At which strain along [11-20] under uniaxial stress does the transverse strain of InCuSe2 (R3m) reach −0.4 %, within 0.1 %? Calculations with PBEsol in the unnamed code answer this. Only the settings -2, -1, +1 and +2 % are available for runs.

Starting at −2 %, the result is 0.7 %. It is known that a crystal that is stretched in one direction usually shrinks across it. As the value so far is too high, +1 % is chosen next and yields −0.3 %. That is close enough to −0.4 %, and no further runs are made.